Here's the question. At what biaxial strain in the (001) plane does the in-plane stress of Cd2TeSe (Cm) reach 1.43 GPa, within 0.20 GPa? We answer it with PET-OMAD-S calculations in UPET. Runs are possible at -2, -1, +1 and +2 %. That's the full list.

First run: -1 %. Result: -0.78 GPa. Our value is too low. Because more stretching needs more tensile stress, the next step is +2 %. It gives 1.43 GPa. That is close enough to 1.43 GPa. The search is done after two runs.